Our task is to find the strain along [1-100] under uniaxial stress at which W4Te3Se5 (P3m1) has a minimum direct gap of 1.035 eV, within 0.004 eV. We shall do this by running LDA calculations in VASP. Note for beginners: the structures were not relaxed with the same method. That step was done beforehand with PBE+D3(BJ). We are limited to a fixed set of settings here, namely -1.5, -1, -0.5 and 0 %, so no other values can be chosen.

Starting at 0 %, we obtain 0.978 eV. Our first run sat at one end of the range of settings, and the value it gave was too low. The only way forward is towards the other end, so we try -1 % next and obtain 1.036 eV. That falls within the tolerance, and the search is complete.